Which of the point defects in crystals that contain arsenic reaches the wanted change in volume per atom

Which of 10 point defects in crystals that contain arsenic has a change in volume per atom of -0.543 %, within 0.100 %? The candidates were calculated one at a time with PBEsol in GPAW to answer this. For each candidate, the distance to the site's neighbours is already known from previous calculations and is shown below.

| candidate | crystal structure | defect | mean distance to neighbours (Å) |
|---|---|---|---|
| CdAs2 | I4_122 | 25% Bi | 2.862 |
| Ga4In2SbAs5 | P3m1 | 20% Si | 2.445 |
| In3As2P | Imm2 | 6.67% Ge | 2.485 |
| GaAs | zinc blende | C-doped, cell of 32 atoms | 2.043 |
| LiCoAs | P4/nmm | 25% Ga | 2.663 |
| ZrCuSiAs | P4/nmm | P-doped, cell of 32 atoms | 2.557 |
| AlGa2As3 | Imm2 | Fe-doped, cell of 30 atoms | 2.389 |
| Al3In2AsP4 | Imm2 | Hf-doped, cell of 30 atoms | 2.526 |
| Na2Mg2SbAs | Pmma | Se-doped, cell of 24 atoms | 3.093 |
| V2Al3As3 | R32 | 16.7% Mg | 2.933 |

For point defects in crystals that contain arsenic, previous results indicate that the change in volume per atom is mostly larger when the distance to the site's neighbours is larger, and the search made use of this.

Starting with Ga4In2SbAs5 with 20% Si, the calculation yields -1.187 %. To raise the value, the search moves to a larger distance to the site's neighbours and takes Hf-doped Al3In2AsP4 (2.526 Å), which gives -0.072 %. The two most recent results, joined by a straight line, point to a distance to the site's neighbours near 2.492 Å, and In3As2P with 6.67% Ge, with 2.485 Å the closest of those left, gives -0.512 %. This crystal meets the target within the tolerance and ends the search.